We ask at which pressure the volume per atom of CdGeO3 (R-3c) reaches 9.80 Å³, within 0.04 Å³, and answer this with calculations using LDA in SIESTA. We restrict the runs to 0, 5, 10 and 20 GPa, and no intermediate settings are computed.

The first run, at 0 GPa, gives 10.21 Å³. The current result is too high, and pressure lowers the volume per atom. The next run therefore uses 5 GPa and yields 9.98 Å³. The two most recent runs define a straight line that meets the target at about 8.9 GPa. The run at 10 GPa, the nearest available setting, gives 9.77 Å³. This is within the tolerance of the target value, so the search ends.